To find out which biaxial strain in the (0001) plane gives SnC (R3m) a strain normal to the plane of 0.25 %, within 0.05 %, we carry out a series of PBE calculations in the unnamed plane-wave code. Calculations are available only at the following settings: -1.5, -0.75, +0.75 and +1.5 %.

The first run, at +1.5 %, gives −0.49 %.

The value so far is too low. Since a crystal that is stretched in a plane usually gets thinner across it, the next setting to try is +0.75 %, which gives −0.25 %.

A straight line through the last two runs reaches the target at about −0.81 %. The nearest available setting is −0.75 %, which gives 0.26 %.

The result lies within the tolerance of the target value, so no further runs are needed.